We want to know at which thickness of a film with (001) faces the mean nearest-neighbour distance of AlNi (Pmmn) comes to 2.4347 Å, allowing 0.0008 Å either way. EAM calculations in LAMMPS will tell us. Keep in mind that runs exist for 5.1, 10.2, 15.3 and 20.4 Å only.

The first run, at 10.2 Å, gives 2.4409 Å.

The value lies above the target, and one run alone does not show the direction. So we also calculate at 15.3 Å and get 2.4370 Å.

The last step went the right way but not far enough, so we go on to 20.4 Å. It gives 2.4350 Å.

That is close enough to the target of 2.4347 Å, and we stop after three runs.

For reference, the following table collects every run from this section in the order they were done.

| thickness (Å) | mean nearest-neighbour distance (Å) |
|---|---|
| 10.2 | 2.4409 |
| 15.3 | 2.4370 |
| 20.4 | 2.4350 |